The goal is to find, among 10 films that contain sulfur, one with an ionisation energy of 4.395 eV ± 0.060 eV. Each candidate is calculated with PBE in GPAW.

Earlier calculations give the following values of mean nearest-neighbour distance for the candidates.

| candidate | crystal structure | film | mean nearest-neighbour distance (Å) |
|---|---|---|---|
| Pb2SeS(110) | P4/mmm | 9.2 Å | 2.9427 |
| CsRbGa2S4(100) | C2 | 10.6 Å | 2.5759 |
| ZrHfSO3(010) | – | 10 Å, S at the surface | 2.1819 |
| SnPb2SeS2(11-20) | P3m1 | 6.4 Å | 2.6545 |
| GaCuSeS(11-20) | P3m1 | 7.9 Å | 2.3458 |
| Be2Cd2TeS3(11-20) | P3m1 | 5.9 Å | 2.2713 |
| Zn3SO2(100) | Imm2 | 5.2 Å | 1.9835 |
| CdBiS2Br(100) | C2/m | 19.9 Å | 2.6278 |
| Zn3TeSeS(11-20) | P3m1 | 8.2 Å | 2.4015 |
| InCuSeS(010) | Cc | 8.1 Å | 2.3641 |

The choice of candidate follows a trend seen in earlier results for films that contain sulfur: a larger mean nearest-neighbour distance mostly comes with a lower ionisation energy. For CsRbGa2S4(100), the first candidate, the calculated ionisation energy is 5.075 eV. Since the value is too high, we choose SnPb2SeS2(11-20), whose mean nearest-neighbour distance is larger at 2.6545 Å. The result is 4.396 eV. This crystal matches the target of 4.395 eV, and the search ends after two runs.